## Lattice parameter a of CuCl (zinc blende) as a function of share of Cl replaced by Br

Which share of Cl replaced by Br brings the lattice parameter a of CuCl (zinc blende) to 5.4718 Å? We accept results within 0.0100 Å. Each run is done with SIESTA at the LDA level. Runs are only possible at 0, 25, 50, 75 and 100 %.

The first run, at 50 %, gives 5.3954 Å. Too low so far. We do not yet know which way to move, so we test 75 %. This gives 5.4705 Å. This value is close enough to the target of 5.4718 Å. The search took two runs.